From a set of 10 crystals of space group P4/mmm that contain bismuth, a crystal with a density of states near the Fermi level of 0.38 states/eV per atom is sought, with a tolerance of 0.01 states/eV per atom. The density of states near the Fermi level is computed for one candidate at a time using PBE in FLEUR. The geometries were taken from an earlier relaxation carried out with PBEsol.

The table below gives the known mean atomic mass of every candidate.

| candidate | mean atomic mass (u) |
|---|---|
| AgBi | 158 |
| BiSb | 165 |
| GaBiN2 | 77 |
| NaYBi6 | 171 |
| GaTlBi2 | 173 |
| Sr2TiBiO6 | 53 |
| AlBiN2 | 66 |
| InTlBi2 | 184 |
| Tl2BiSb | 185 |
| LiBi | 108 |

For crystals of space group P4/mmm that contain bismuth, previous results indicate that the density of states near the Fermi level is mostly higher where the mean atomic mass is higher. The next candidate is chosen on this basis. GaTlBi2 is taken as the first candidate. The calculated density of states near the Fermi level is 0.45 states/eV per atom. The value lies above the target. The search therefore moves to AgBi, whose mean atomic mass of 158 u is lower, and obtains 0.38 states/eV per atom. This crystal is therefore the one sought, and the search ends after two runs.